For Ta (bcc), the pressure was varied to bring the shortest interatomic distance to 2.752 Å, within 0.006 Å. Each run was an r2SCAN calculation in the unnamed code. The only settings at which runs could be carried out were -2, -1, 0, 0.9, 2.1, 4.5, 9, 15, 22.5 and 30 GPa.

At 0 GPa, the first calculation gave 2.862 Å.
At this point the value was too high. From physics, pressure usually brings the atoms closer together. Following this, 4.5 GPa was run next and gave 2.842 Å.
A straight line through the last two runs reached the target at about 24.75 GPa. The nearest available setting was 22.5 GPa, which gave 2.775 Å.
A linear estimate based on the last two runs gave about 28.68 GPa. The run at the nearest available setting, 30 GPa, gave 2.751 Å.
At 30 GPa the value was 2.751 Å, which met the target. The search took four runs.